Searching crystals of the Cu3Au type for a given Fermi velocity

I look among 11 crystals of the Cu3Au type for one with a Fermi velocity of 2.68 ×10⁵ m/s, within 0.10 ×10⁵ m/s. Each candidate is calculated separately with BLYP in SIESTA. Before these calculations, I relaxed the crystal structures with a different method, PBEsol. I list the known mean atomic mass for each candidate here.

\begin{tabular}{lr}
\hline
candidate & mean atomic mass (u) \\
\hline
NbCd3 & 108 \\
Fe3Pt & 91 \\
Ru3Ge & 94 \\
Ni3Sn & 74 \\
VPt3 & 159 \\
HfRh3 & 122 \\
TiRh3 & 89 \\
NbRh3 & 100 \\
Fe3Ge & 60 \\
Co3Rh & 70 \\
AgW3 & 165 \\
\hline
\end{tabular}

For crystals of the Cu3Au type, a higher mean atomic mass has mostly gone with a higher Fermi velocity in earlier results, and this guides my choice. My first calculation is for NbCd3, which gives 4.75 ×10⁵ m/s. I need a lower value, so I go to a crystal with a lower mean atomic mass. For Fe3Ge, with 60 u, I get 2.65 ×10⁵ m/s. So this crystal is the one I wanted, and I stop here.